### Solving for biaxial strain in its plane: the minimum direct gap of ScBi2SbTe4Se2 (single layer)

The task: find the biaxial strain in its plane at which ScBi2SbTe4Se2 (single layer) has a minimum direct gap of 1.87 eV, to within 0.01 eV. We compute with GLLB-SC in GPAW. A relaxation with PBE provides the crystal structures used here. Only 0, +1.5, +3 and +6 % are available as settings for the runs.

We begin with 0 %. The result is 1.96 eV. The run at the extreme setting returns a value above the target. This leaves settings on one side only, and the next candidate there is +3 %. It yields 1.80 eV. Through the last two results, a straight line hits the target near +1.7 %. At +1.5 %, the nearest setting we can use, we get 1.87 eV. This matches the target 1.87 eV within the tolerance, so no further run is needed. The search uses three runs.